Tuning the density of B2PN (Amm2) through the pressure

Using the unnamed code with r2SCAN+D4, runs at several settings were made to find the pressure at which the density of B2PN (Amm2) is 2.39 g/cm³, within 0.01 g/cm³. Only the settings 0, 1, 2 and 3 GPa were available for the runs.

The first run, at 2 GPa, gives 2.33 g/cm³.

It is known that pressure raises the density. As the current value was too low, this pointed towards 3 GPa, and that run returned 2.38 g/cm³. This value is sufficiently close to the target, and so no further runs were needed.